### Selecting a crystal from crystals that contain selenium by its minimum direct gap

Among 12 crystals that contain selenium, I look for one whose minimum direct gap is 1.436 eV within 0.050 eV. Each candidate gets its own PBEsol calculation in VASP.

I list below the known formation energy of the candidates, as obtained in earlier calculations.

```
candidate            formation energy (eV/atom)
Cd4Sn2Te3Se3 (P3m1)                      -0.297
CaZn2SeS2 (Imm2)                         -1.068
Ca4Sb2Se (P-6m2)                         -1.157
Hg2PbTe2Se (Imm2)                        -0.139
Mg4SnTe4Se (R3m)                         -0.763
MgCd4Se5 (I-4m2)                         -0.689
BeSnSeS (P3m1)                           -0.514
Mg2PbTe2Se (Imm2)                        -0.646
Ca6SeSO4 (P-3m1)                         -2.610
Zn2CdTe2Se (P3m1)                        -0.425
LaScSe3 (P3m1)                           -1.701
Cd5Te4Se (Imm2)                          -0.409
```

For crystals that contain selenium, earlier results link a higher formation energy to a lower value of minimum direct gap in most cases. I pick candidates with this in mind. I start with Hg2PbTe2Se, which gives 0.470 eV. That is too low, so I take a crystal with a lower formation energy next: Ca4Sb2Se, whose formation energy is -1.157 eV/atom. It gives 1.138 eV. From the last two results, a linear estimate puts the target at a formation energy of about -1.611 eV/atom. Among the remaining crystals, LaScSe3 is closest with -1.701 eV/atom. It gives 1.506 eV. No untried candidate has a formation energy in the window from -1.701 eV/atom to -1.157 eV/atom, which is where the results and the search rule point. I therefore end the search after three runs. The nearest value came from LaScSe3: 1.506 eV.